Search among 12 crystals that contain arsenic for an effective electron mass of 0.06 mₑ, within 0.01 mₑ. Method: r2SCAN in the unnamed code, one candidate per run.

The minimum direct gap of each candidate is known from earlier calculations:

| candidate | structure | minimum direct gap (eV) |
|---|---|---|
| Al3Ga3AsP5 | P3m1 | 1.848 |
| Ge2As2O | Cmc2_1 | 1.292 |
| Al5Sb4As | R3m | 0.830 |
| Al2GaSb2As | Imm2 | 0.951 |
| AlIn5As3P3 | P3m1 | 0.792 |
| ZnInAsTe | R3m | 0.615 |
| AlIn3Sb3As | R3m | 0.397 |
| Al2InAsP2 | P3m1 | 2.192 |
| CaGaAsO | P6_3mc | 2.203 |
| BaAs | P-6m2 | 1.085 |
| Na4HgAs2 | R-3m | 1.114 |
| InPbAsSe | R3m | 0.997 |

Earlier results for crystals that contain arsenic show that those with a larger minimum direct gap mostly have a larger effective electron mass. This guides the choice of candidates. Na4HgAs2 is calculated first: 0.20 mₑ. A candidate with a smaller minimum direct gap should bring the value down. The next one is AlIn3Sb3As, whose minimum direct gap is 0.397 eV, and it gives 0.03 mₑ. From a straight line through the last two points, the target corresponds to a minimum direct gap of about 0.524 eV. ZnInAsTe, at 0.615 eV, comes nearest among those left and yields 0.05 mₑ. With a target of 0.06 mₑ, this crystal meets the criterion, and no further crystals are needed.